The question was at which biaxial strain in the (010) plane the mean nearest-neighbour distance of Zr2TiPdSi4 (Pm) reached 2.494 Å, within 0.002 Å. It was answered with r2SCAN calculations in VASP. Runs were available for -2.4, -1.2, 0, +1.2 and +2.4 %, and only for these.

The search began at 0 %, which gave 2.508 Å.

The result up to this point was too high, and stretching a crystal usually moves its atoms apart. The search accordingly moved to -2.4 %, where the value was 2.490 Å.

The target lay between the results at -2.4 % and 0 %, so -1.2 %, between them, was run next. It gave 2.501 Å.

Neither -2.4 % nor -1.2 % gave a result within the tolerance, although the target of 2.494 Å lay between their results and no available setting lay between them. The closest result was 2.490 Å, for -2.4 %. A straight line between the two results reached the target at about -2.0 %.